Tuning the formation energy of LaNi5 (P6/mmm) by share of Ni replaced by Pt

The aim is to determine at which share of Ni replaced by Pt the formation energy of LaNi5 (P6/mmm) reaches -0.30 eV/atom, within 0.02 eV/atom. This is addressed with calculations at the SevenNet-l3i5 level in SevenNet 0.13.0. Calculations are available only at 0, 20, 60, 80 and 100 %.

The first run, at 100 %, gives -0.78 eV/atom.

A value that is too low at the very edge of the range leaves only one direction open. Accordingly, 80 % is tried next, with a result of -0.71 eV/atom.

The change was in the right direction, though insufficient. Continuing further, a run at 20 % gives -0.46 eV/atom.

The direction of the last step was correct, but its size was not sufficient. A run further on, at 0 %, yields -0.31 eV/atom.

The result meets the target of -0.30 eV/atom within the tolerance, so the search stops after four runs.